The share of S replaced by Se is sought at which the mean nearest-neighbour distance of PbS (rock salt) comes to 3.0298 Å, within 0.0050 Å. The mean nearest-neighbour distance is calculated with SevenNet-0 in SevenNet 0.13.0. Runs can be made only at 0, 25, 50, 75 and 100 %.

The first run is at 75 % and gives 3.0838 Å. Since the value is too high and one run cannot show the direction, the next run is at 50 %. It gives 3.0564 Å. By a straight line through the last two points, the target lies at about 26 %. Next run at 25 %, the nearest possible setting, gives 3.0311 Å. The target is 3.0298 Å, and this result is within the tolerance. Total: three runs.